For NbAs (I4_1md), the density depends on the biaxial strain in the (110) plane. This search finds the biaxial strain in the (110) plane that gives a density of 8.16 g/cm³, within 0.03 g/cm³. The calculations are done with r2SCAN in the unnamed plane-wave code. The available settings are limited to -2, -1, 0, +1 and +2 %.

At 0 %, the first run gives 7.92 g/cm³. The value so far is too low. Since stretching a crystal usually lowers its density, the next setting is taken from the side this points to. That setting is -2 %. It gives 8.17 g/cm³.

This value lies within the tolerance. The search is complete after two runs. An interpolation between the runs puts the exact value of 8.16 g/cm³ at about -1.92 %.